The question is which of 8 films with (001) faces has an ionisation energy of 7.098 eV, within 0.090 eV. The ionisation energy is calculated with RPBE in SIESTA 5.4.2, one candidate at a time.

For each candidate, the mean nearest-neighbour distance is available from earlier calculations:

```
candidate         crystal structure                    film  mean nearest-neighbour distance (Å)
SnO2(001)                         –  8 Å, Sn at the surface                                 2.04
Zr3Hf3Se4O8(001)                  –  8 Å, Se at the surface                                 2.22
ZrHfO4(001)                       –   8 Å, O at the surface                                 2.03
Zr3Hf3S4O8(001)                   –   8 Å, S at the surface                                 2.17
LuN(001)                  rock salt                  11.9 Å                                 2.35
Hf2Sn3O10(001)                    –  8 Å, Hf at the surface                                 2.01
Si2Sn3O10(001)                    –  8 Å, Si at the surface                                 1.83
ZnP2O6(001)                    C2/c                   9.5 Å                                 1.60
```

The choice is guided by a trend seen in earlier results for films with (001) faces: a larger mean nearest-neighbour distance mostly goes with a lower ionisation energy.

For Zr3Hf3S4O8(001), the first candidate, the calculation gives 6.768 eV. To bring the value up, SnO2(001) is next, as its mean nearest-neighbour distance is smaller (2.04 Å). The result is 6.162 eV. Against expectation, SnO2(001) lands further from the target, which shows that mean nearest-neighbour distance isn't the only factor. Since the result is below the target, I picked Hf2Sn3O10(001), with a smaller mean nearest-neighbour distance of 2.01 Å, and got 4.868 eV. Here Hf2Sn3O10(001) breaks the rule of thumb, moving away from the target, so more than mean nearest-neighbour distance matters. With the last result too low, ZnP2O6(001) follows (mean nearest-neighbour distance 1.60 Å, which is smaller), and it gives 7.059 eV. It falls within the tolerance, so the crystal has been found.